Among 11 germanium vacancies, which one reaches a defect formation energy of 2.754 eV, to within 0.100 eV? Candidates are calculated one by one with r2SCAN in the unnamed code.

Earlier calculations already give the outward shift of the neighbours for every candidate. These values are collected in the following table.

```
candidate   crystal structure                                                defect  mean outward shift of neighbours (Å)
Si3Ge4C                   R3m            Ge vacancy (site 4 of 4), cell of 31 atoms                                −0.181
Ge3Sn                    P3m1           Ge vacancy (next to 4 Ge), cell of 35 atoms                                −0.594
SiGeSn2                  P3m1  Ge vacancy (next to 3 Si and 1 Sn), cell of 31 atoms                                −0.512
Sc4Co7Ge6               Im-3m                          Ge vacancy, cell of 33 atoms                                 0.025
PdPtSiGe               Pmc2_1                          Ge vacancy, cell of 31 atoms                                −0.042
Si5Ge3SnC3                 Cm            Ge vacancy (site 2 of 3), cell of 23 atoms                                −0.563
Ge15Sn                   P3m1           Ge vacancy (site 6 of 15), cell of 47 atoms                                −0.317
Si4Ge3Sn                 P3m1            Ge vacancy (site 2 of 3), cell of 31 atoms                                −0.092
K2GeAs2                  Ibam                          Ge vacancy, cell of 29 atoms                                 0.062
ZrHfTiGeO8                I-4                          Ge vacancy, cell of 59 atoms                                 0.132
Ta2SiGe                  Pmm2                          Ge vacancy, cell of 31 atoms                                −0.053
```

The choice is guided by earlier results for germanium vacancies. In these, crystals with a larger outward shift of the neighbours mostly also have a higher defect formation energy.

1. The calculation for the Ge vacancy in ZrHfTiGeO8, the first candidate, gives 11.358 eV.
2. That is too high, so the next candidate should have a smaller outward shift of the neighbours: the Ge vacancy in Ge3Sn, with −0.594 Å. It gives 1.426 eV.
3. The last two results, on a straight line, call for an outward shift of the neighbours near −0.497 Å. The Ge vacancy in SiGeSn2 comes closest with −0.512 Å and gives 1.963 eV.
4. A linear estimate from the last two results gives an outward shift of the neighbours of about −0.391 Å. The closest remaining candidate is the Ge vacancy in Ge15Sn (−0.317 Å). Its result is 2.840 eV.

This is the crystal that was looked for, so the search ends here.